Among 14 crystals that contain phosphorus, we look for one with a density of 4.1 g/cm³, within 0.1 g/cm³. The density is calculated with PBEsol using VASP, for one candidate after another. For each candidate we already know the mean atomic mass, as the following table shows.

```
candidate          mean atomic mass (u)
Al3Ga2As3P2 (R3m)                  50.7
Al3Ga3As4P2 (Cm)                   54.3
CdP2 (I4_122)                      58.1
Y3GaP4 (Pm-3m)                     57.5
Al2In4SbP5 (Cm)                    65.8
BaSrHgP2 (P3m1)                    97.5
GaIn5As2P4 (P1)                    76.5
K2PO3F (Pnma)                      25.2
Al2Ga4As5P (Cm)                    61.5
SrTaP2I (Ima2)                     91.5
AlB3P4 (Amm2)                      22.9
Al4Ga2P5N (P3m1)                   34.7
BiP6 (C2/m)                        56.4
BaMoP2O8 (C2/m)                    35.3
```

Among crystals that contain phosphorus, earlier results show a general pattern: where the mean atomic mass is higher, the density is mostly higher as well. This helps guide the search. We begin with Al3Ga2As3P2. Its density comes out as 3.9 g/cm³. That is too low, so the next candidate should have a higher mean atomic mass: Al3Ga3As4P2, at 54.3 u. It gives 4.1 g/cm³. This crystal therefore meets the target, and the search stops after two runs.